The aim here is to find the biaxial strain in the (001) plane at which the minimum direct gap of SnPbO2 (P4mm) comes to 1.730 eV, within 0.010 eV. Each step is an LDA calculation run in FLEUR. The crystal structures had been relaxed beforehand with a different method, rev-vdW-DF2. Since calculations could be done at 0, +1.2, +2.4 and +3.6 % only, the question must be answered among these values.

We begin at 0 % and obtain 1.831 eV. Too high at the outermost setting: the remaining candidates all lie on one side. Moving to +2.4 %, we obtain 1.760 eV. A straight line through the last two runs reaches the target at about +3.4 %. The nearest available setting is +3.6 %, which gives 1.710 eV. No available setting meets the tolerance. The neighbouring settings +2.4 % and +3.6 % bracket 1.730 eV, yet both miss it. +3.6 % comes closest, with 1.710 eV, and linear interpolation puts the target at roughly +3.1 %.